# Searching among crystals that contain platinum for a target density

Out of 10 crystals that contain platinum, I looked for one with a density of 16.27 g/cm³, within 0.30 g/cm³. Each candidate was calculated in turn using PBE in the unnamed plane-wave code.

The mean atomic mass was already available for all the candidates and is listed below.

\begin{tabular}{lrr}
\hline
candidate & structure & mean atomic mass (u) \\
\hline
PtAs & zinc blende & 135.0 \\
BePtC3 & cubic perovskite & 48.0 \\
CaPtS3 & P4mm & 66.3 \\
PdPt2 & P6/mmm & 165.5 \\
PtSb2 & CdI2 type & 146.2 \\
PtAs & Pmma & 135.0 \\
PtSe2 & P-1 & 117.7 \\
Cr3PtC & Pm-3m & 72.6 \\
K2PtC2 & P-3m1 & 59.5 \\
PtSb2 & Pnnm & 146.2 \\
\hline
\end{tabular}

In earlier results for crystals that contain platinum, the mean atomic mass and the density mostly rise together, with a higher mean atomic mass going with a higher density, and this guided the choice.

The calculation for CaPtS3, the first candidate, gives 4.88 g/cm³. As this is too low, a crystal with a higher mean atomic mass was needed, and PtSb2 (CdI2 type), at 146.2 u, gives 9.76 g/cm³. The value is below the target, so the next candidate has a higher mean atomic mass. This is PdPt2 (165.5 u), which gives 16.43 g/cm³. As this falls within the tolerance, this crystal is the one sought, and no further crystals were examined.